A search is made among 10 lead-doped crystals for a substitution energy of 0.973 eV, within 0.100 eV. One candidate at a time is calculated, with PBEsol in the unnamed code. Earlier calculations give the following values of distance to the site's neighbours for the candidates.

```
candidate,crystal structure,defect,mean distance to neighbours (Å)
Ag6Au7,R-3m,"Pb-doped, cell of 52 atoms",3.2593
AlCo,CsCl type,"Pb-doped, cell of 32 atoms",2.5345
Na3Sn,I4/mmm,"Pb-doped, cell of 32 atoms",3.4148
W2MoSi5Ge,Cm,"Pb-doped, cell of 36 atoms",2.7399
GaInTe2,R-3m,"Pb-doped, cell of 52 atoms",3.1338
CuAu2Sn3,P-3m1,"Pb-doped, cell of 36 atoms",2.8556
Mg2InAgTe4,I-42m,"Pb-doped, cell of 40 atoms",2.9925
LiHS,Ama2,"Pb-doped, cell of 48 atoms",2.8924
Ca3Ga8,Immm,"Pb-doped, cell of 33 atoms",2.6496
Ba5Ga5Sn,P-6m2,"Pb-doped, cell of 44 atoms",3.4904
```

Among lead-doped crystals, a larger distance to the site's neighbours has mostly gone with a lower substitution energy in earlier results. The choice is guided by this.

First candidate: Pb-doped LiHS. Result: 3.462 eV. The value lies above the target. A larger distance to the site's neighbours is therefore sought, and Pb-doped Na3Sn, at 3.4148 Å, gives 0.056 eV. A linear estimate from the last two results places the target near a distance to the site's neighbours of 3.2742 Å. The closest remaining candidate, Pb-doped Ag6Au7 at 3.2593 Å, gives -0.135 eV. For Pb-doped Ag6Au7, the result went the wrong way, contrary to expectation from the distance to the site's neighbours. Other factors evidently play a part. The search is continued. To bring the result up, Pb-doped Mg2InAgTe4 is calculated next, with a smaller distance to the site's neighbours of 2.9925 Å. It gives 0.997 eV. With this, a crystal matching the target of 0.973 eV is identified. The search ends here.